For Si3N4 (P6_3/m), the band gap is to be brought to 4.073 eV, within 0.020 eV, by choosing the strain along [0001] under uniaxial stress. Calculations with PBE in VASP at different settings settle the question. Calculations are available only at -0.5, 0, +0.5 and +1 %, so the answer has to be chosen from among these settings.

At 0 %, the first run gives a value of 4.248 eV. Since the result is too high and a single point gives no direction, a second run at +1 % is needed. It yields 4.031 eV.

Since the results at 0 % and +1 % bracket the target, we choose +0.5 %, which lies between them, and obtain 4.139 eV. The search therefore stops without success. The results for +0.5 % and +1 %, two neighbouring settings, enclose 4.073 eV, but neither is within the tolerance. We report +1 % as the closest, with 4.031 eV, and note that a straight line between the two results reaches the target at about +0.81 %.